## Matching a set change in volume per atom within point defects in crystals that contain oxygen

Which of 9 point defects in crystals that contain oxygen has a change in volume per atom of 6.9 %, within 0.3 %? The change in volume per atom is calculated for one candidate at a time with RPBE in SIESTA.

Previously calculated distance to the site's neighbours for each candidate:

```
candidate  crystal structure                                           defect  mean distance to neighbours (Å)
LiAuO                 I4/mmm                                         12.5% Pb                           2.6161
Cu2S3O12                 R-3                       Ni-doped, cell of 34 atoms                           1.9673
BaSnO3      cubic perovskite                                          12.5% K                           3.0800
Na6PbO5                 I4mm                                         16.7% Cd                           2.2485
SnO2                P4_2/mnm                        V-doped, cell of 24 atoms                           1.9902
Ba2Zr7O16                R-3                       Hf-doped, cell of 25 atoms                           2.1297
Ba2SrPbO              P4/mmm  25% Zr, +3.6% biaxial strain in the (001) plane                           2.0797
CrO2                  rutile                                         12.5% Fe                           1.9218
Zr3HfO8                 Pmm2                       Sb-doped, cell of 24 atoms                           2.1726
```

The choice follows a trend seen in earlier results for point defects in crystals that contain oxygen: where the distance to the site's neighbours is larger, the change in volume per atom is mostly larger. For Sb-doped Zr3HfO8, the first candidate, the change in volume per atom comes out as 2.3 %. The value is below the target, so LiAuO with 12.5% Pb comes next. Its distance to the site's neighbours, 2.6161 Å, is larger, and its result is 7.1 %. The target value 6.9 % is met by this crystal, and the search stops.